Question: at which share of Ru replaced by Au does the density of states near the Fermi level of PtRhRu2 (Pmm2) reach 1.395 states/eV per atom, within 0.007 states/eV per atom? Calculations with PBEsol in VASP answer it. Only the following settings are available: 0, 6.25, 12.5 and 25 %.

At 0 %, the first run gives 1.261 states/eV per atom. The first run used a setting at one end of the range. Its result was too low. Only settings on one side remain. The next run uses 12.5 % and gives 1.274 states/eV per atom. The step was in the right direction. It was too small. At 25 % the value is 1.397 states/eV per atom. The target was 1.395 states/eV per atom. This result is within the tolerance, so the search ends. The runs, interpolated, place exactly 1.395 states/eV per atom near 24.80 %.